The aim is to find the biaxial strain in the (111) plane at which NiSe2 (Pa-3) has a mean nearest-neighbour distance of 2.3931 Å, within 0.0030 Å. Each run is a PBEsol calculation in VASP. Only -3, -1.5, 0, +1.5 and +3 % are possible as settings for the runs.

Starting at 0 %, the calculation gives 2.4159 Å.

The current result is too high, and stretching a crystal usually moves its atoms apart. The search therefore continues with -1.5 %, which gives 2.3928 Å.

This result is close enough to the target, so no further run is needed.